Search among crystals that contain rubidium for a target minimum direct gap

A minimum direct gap of 0.9 eV, to within 0.2 eV, is the aim of a search among 11 crystals that contain rubidium. Candidates are calculated one at a time with PBEsol in VASP.

The candidates are listed below together with their volume per atom, taken from earlier calculations.

| candidate | structure | volume per atom (Å³) |
|---|---|---|
| CsRbNaYCl6 | F-43m | 29.836 |
| Rb4HgP2 | R-3m | 38.903 |
| RbN3 | P4/mmm | 19.183 |
| Rb2KAsF6 | Fm-3m | 18.681 |
| Rb2SnPbI6 | P4/mmm | 47.427 |
| Rb2SeBr6 | Fm-3m | 31.819 |
| RbNaSeO4 | P-3m1 | 16.251 |
| RbNaMg2F6 | P4/mmm | 12.584 |
| RbPbBr3 | Pnma | 34.657 |
| RbLaAsCl | R3m | 32.779 |
| RbLaTa2O7 | P4/mmm | 15.249 |

Among crystals that contain rubidium, a smaller minimum direct gap is mostly seen where the volume per atom is larger, according to earlier results. This guides the selection.

1. The search starts with RbLaAsCl, giving 1.7 eV.
2. This is too high, so a crystal with a larger volume per atom is taken next: Rb4HgP2, with 38.903 Å³. It gives 0.9 eV.

The target is met by this crystal, so no further candidates are examined.